For SrIBr (P4/nmm), where does the volume per atom hit 37.912 Å³, to within 0.100 Å³, as we vary the pressure? We find out with PBE+D3 in CP2K. What we have to work with is a fixed set of settings, namely 0, 0.5, 1 and 1.5 GPa.

We start at 0 GPa, which gives 38.541 Å³. What we have so far is too high. Physics helps here: pressure lowers the volume per atom. Following that, the next setting is 1 GPa, and it gives 37.209 Å³.

The linear estimate from the last two runs is about 0.47 GPa. We take 0.5 GPa, as close as we can get, which gives 37.843 Å³. This lands close enough to 37.912 Å³, so we are done after three runs.